Matching a target minimum direct gap within a set of crystals that contain silicon

We have 14 crystals that contain silicon and want the one with a minimum direct gap of 0.82 eV, allowing 0.10 eV. The minimum direct gap is calculated with PBEsol in SIESTA for one candidate at a time. Earlier calculations give the mean nearest-neighbour distance of each candidate, listed in the table below.

```
candidate         mean nearest-neighbour distance (Å)
La2CdSiO6 (R-3)                                 1.972
SiC (Imm2)                                      1.779
HfSi3C4 (P3m1)                                  1.929
Si4Ge (C2/m)                                    2.372
MgZnSi2O6 (Cm)                                  1.711
Zr2HfSiO8 (Pmmm)                                1.973
TiSiO4 (F-43m)                                  1.662
Si3Ge3N8 (Pm)                                   1.770
ZrSiC2 (R3m)                                    1.981
MgSi2SnO7 (C2)                                  1.718
Ca3SiSe (Imma)                                  2.834
SiGe4 (I-4m2)                                   2.447
Zr3Si3N8 (Pm)                                   1.830
Si2Ge3SnN8 (Pm)                                 1.803
```

For crystals that contain silicon, a larger mean nearest-neighbour distance mostly goes with a smaller minimum direct gap, according to earlier results. This helps us decide which candidate to try. The first candidate is Si2Ge3SnN8, and its minimum direct gap comes out as 2.23 eV. That is too high, so the next candidate should have a larger mean nearest-neighbour distance: ZrSiC2, with 1.981 Å. It gives 0.97 eV. The value is too high, so we choose SiGe4, which has a larger mean nearest-neighbour distance of 2.447 Å. The calculation gives 0.36 eV. The value is too low, so we choose Si4Ge, which has a smaller mean nearest-neighbour distance of 2.372 Å. The calculation gives 0.85 eV. That is close enough to the target of 0.82 eV, so the search ends with this crystal after four runs.